The band gap of 10 crystals of four elements is calculated one by one with PBE in GPAW 26.7.0 until one comes to 0.973 eV within 0.090 eV. The crystal structures were relaxed beforehand with PBEsol.

Each candidate with its known mean atomic mass:

```
candidate	mean atomic mass (u)
KLuIrO4 (I4mm)	67
ZnCd3HgS5 (Cm)	76
Ga3In2TlSb6 (Pmm2)	114
CsTlP2S6 (Imm2)	59
KMnAuS2 (I-4m2)	71
BaHf2PbO6 (P4/mmm)	80
V2InTlO6 (R3)	52
Mg4HgSe4S (R3m)	65
Hg2SnTeS2 (Imm2)	119
CaLi2Ta2O7 (I4/mmm)	44
```

Earlier results for crystals of four elements show that those with a higher mean atomic mass mostly have a smaller band gap. This trend guides the choice of candidates, and it applies only to crystals of four elements.

First candidate: KMnAuS2, giving 0.237 eV. Too low: the search moves to a lower mean atomic mass, choosing V2InTlO6 (52 u). The result is 2.038 eV. A linear estimate through the last two points gives a mean atomic mass of about 63 u, so Mg4HgSe4S, at 65 u, is next. It yields 0.945 eV. This crystal is the one that was looked for. No further candidates are checked.